# Search over biaxial strain in the (10-10) plane for a target maximum zone-centre phonon frequency without LO shift in NiAs (NiAs type)

The aim is to find the biaxial strain in the (10-10) plane for which NiAs (NiAs type) has a maximum zone-centre phonon frequency without LO shift of 236.6 cm⁻¹, with a tolerance of 3.0 cm⁻¹. Each run is a calculation with PET-OMat-S in UPET. Keep in mind that runs exist for -1.5, 0, +1.5 and +3 % only.

The search begins with a run at +1.5 %. The result is 250.8 cm⁻¹. Too high. Since one point says nothing about the direction, we make a second run at +3 %, which gives 235.2 cm⁻¹. The result lies within the tolerance, and no further runs are needed.